**Which of the crystals that contain barium has the wanted density of states near the Fermi level?**

Using the unnamed code with r2SCAN, candidates from 9 crystals that contain barium are calculated one by one until the density of states near the Fermi level matches 0.239 states/eV per atom within 0.010 states/eV per atom. The crystal structures were relaxed beforehand with PBEsol, a different method from the one used for these values. Known in advance is the mean atomic mass of each candidate, as listed here:

<table>
<tr><th>candidate</th><th>structure</th><th>mean atomic mass (u)</th></tr>
<tr><td>BaAlGe</td><td>I4_1md</td><td>79.0</td></tr>
<tr><td>BaNb3O6</td><td>R3m</td><td>51.2</td></tr>
<tr><td>BaTiTeO2</td><td>I4mm</td><td>69.0</td></tr>
<tr><td>BaCaRu2O6</td><td>Pm</td><td>47.6</td></tr>
<tr><td>BaAg2As2</td><td>I4/mmm</td><td>100.6</td></tr>
<tr><td>BaFe2As2</td><td>I4/mmm</td><td>79.8</td></tr>
<tr><td>Ba2VCoO6</td><td>Pmm2</td><td>48.1</td></tr>
<tr><td>Ba2N</td><td>R-3m</td><td>96.2</td></tr>
<tr><td>Ba2VFeO6</td><td>Pmm2</td><td>47.7</td></tr>
</table>

Earlier results for crystals that contain barium show that those with a higher mean atomic mass mostly have a higher density of states near the Fermi level, and this guides the choice.

The first candidate is Ba2N, with a density of states near the Fermi level of 0.566 states/eV per atom. With the value above the target, BaNb3O6 is chosen for its lower mean atomic mass of 51.2 u. It yields 0.309 states/eV per atom. Since the result is too high, we pick a crystal with a lower mean atomic mass, namely BaCaRu2O6 (47.6 u), and get 0.241 states/eV per atom. Here the search ends, since this is the crystal we wanted.